Using LDA in Elk, we calculate the band gap of 8 crystals that contain silicon one after the other until one of them comes within 0.050 eV of 1.027 eV. Before these calculations, the structures were relaxed with a different method, PBE. Each candidate's mean atomic mass is already available and is shown in the table.

| candidate | mean atomic mass (u) |
|---|---|
| Nb2SiC (P4/mmm) | 56.48 |
| NbMoSi4 (Cmme) | 50.20 |
| TiSi2C3 (P6_3mc) | 23.34 |
| SiSn (zinc blende) | 73.40 |
| SiGe (P-3m1) | 50.36 |
| SiC (zinc blende) | 20.05 |
| Ti4Si3Ge (C2/m) | 43.54 |
| Si3N4 (Fd-3m) | 20.04 |

In crystals that contain silicon, as earlier results show, the band gap mostly decreases as the mean atomic mass becomes higher. This served as our guide in the search.

We start with NbMoSi4, which gives 0.000 eV. The last result falls short, so we go to TiSi2C3, where the mean atomic mass is lower (23.34 u). The calculation gives 1.052 eV. This crystal is the one the search was after. Finding it took two runs in total.